The question: at which strain along [001] under uniaxial stress does the volume per atom of Rh2IrSn (I4/mmm) reach 15.404 Å³, within 0.010 Å³? We answer it with r2SCAN calculations in VASP. The setting is limited to a fixed set. It can take 0, +1.2, +2.4 and +3.6 %, and nothing in between.

First run: 0 %. Result: 15.286 Å³.

The current result is too low. We know that stretching a crystal usually gives it more volume. So we move to +1.2 %. The result there is 15.345 Å³.

The linear estimate from the last two runs is about +2.4 %. We take +2.4 %, the closest available setting. The result is 15.408 Å³.

This is within the tolerance. The search ends after three runs.